Task: find the biaxial strain in the (100) plane at which YSc2AlN4 (C2) has an in-plane stress of −3.9 GPa (tolerance 0.7 GPa). Method: PBEsol, in VASP. Only the settings -1.5, -0.75, +0.75 and +1.5 % are available for calculation.

Starting at +0.75 %: 3.4 GPa. It is known that more stretching needs more tensile stress. With the value too high, the search moves to −1.5 %, which gives −7.4 GPa.

A straight line through the last two runs reaches the target at about −0.77 %. The nearest available setting is −0.75 %, which gives −3.6 GPa. That meets the target of −3.9 GPa within the tolerance, so no further run is needed.